We want the strain along [100] under uniaxial stress at which NiCuRh2 (Cm) has a mean nearest-neighbour distance of 2.5060 Å, to within 0.0010 Å. To find it we run LDA in VASP 6.6.1 at several settings. Only -1.5, -0.75, 0, +0.75 and +1.5 % are available as settings for a run.

Our first setting is 0 %. It gives 2.5243 Å. The current result is too high. It helps to recall that stretching a crystal usually moves its atoms apart. Following that, we moved to -1.5 %, with a result of 2.5054 Å. This is close enough to the target of 2.5060 Å, and the search stops after two runs.